**Candidates for a given band gap among crystals that contain sulfur**

Among 12 crystals that contain sulfur, a crystal with a band gap of 1.54 eV, within 0.10 eV, is sought. Candidates are calculated one after the other with HSE06 in VASP 6.6.1. All calculations were performed on structures previously relaxed with r2SCAN.

The table below lists the known mean atomic mass of each candidate.

| candidate | structure | mean atomic mass (u) |
|---|---|---|
| Mg3Zn3Te5S | P3m1 | 78.26 |
| ZnAlSbS | R3m | 61.55 |
| ZnCu2GeSe2S2 | Pmn2_1 | 60.90 |
| Cd4Te3S | P-43m | 108.06 |
| Sr2NiSO6 | I4/m | 36.20 |
| Li2ZnGeSe2S2 | Fmm2 | 46.74 |
| Mg2Zn2SeS3 | Pmm2 | 44.32 |
| Mg3SeS2 | Cm | 36.00 |
| Tl2TeS4 | I4/m | 94.94 |
| MgZn7Se2S6 | P3m1 | 52.02 |
| InCdSbS | R3m | 95.26 |
| TaInS2 | P6_3/mmc | 89.97 |

The selection is guided by a trend seen in earlier results for crystals that contain sulfur: where the mean atomic mass is higher, the band gap is mostly smaller. A first calculation was made for Mg3SeS2, giving 4.04 eV. Since the result was too high, TaInS2 was chosen next for its higher mean atomic mass of 89.97 u. A value of 0.00 eV was obtained. From a straight line through the last two points, the target is expected at a mean atomic mass of about 69.40 u. The run was made for ZnAlSbS, whose mean atomic mass of 61.55 u is closest, giving 0.65 eV. Since the result was too low, Mg2Zn2SeS3 was chosen next for its lower mean atomic mass of 44.32 u. A value of 3.33 eV was obtained. A straight line through the last two results puts the target at a mean atomic mass of about 55.83 u. Of the remaining candidates, MgZn7Se2S6 comes nearest (52.02 u), and it gave 2.76 eV. According to a straight line through the last two results, a mean atomic mass of about 68.50 u is needed. The nearest remaining candidate, ZnCu2GeSe2S2 (60.90 u), gave 1.50 eV. This is the crystal that was looked for, and no further candidates are examined. In total, six runs were required.